**Zr2HfO6 (I4/mmm): finding the pressure that gives a chosen mean nearest-neighbour distance**

This section determines the pressure at which Zr2HfO6 (I4/mmm) attains a mean nearest-neighbour distance of 2.1683 Å, with a tolerance of 0.0008 Å. All runs use PET-OMAD-S in UPET. The settings open to calculation are 0, 1.5, 3 and 6 GPa.

At 3 GPa, the calculation yields 2.1757 Å. The current value is too high. Since pressure usually brings the atoms closer together, the setting should move accordingly. The next run uses 6 GPa. Its value is 2.1679 Å. This lies within the tolerance. The search ends here.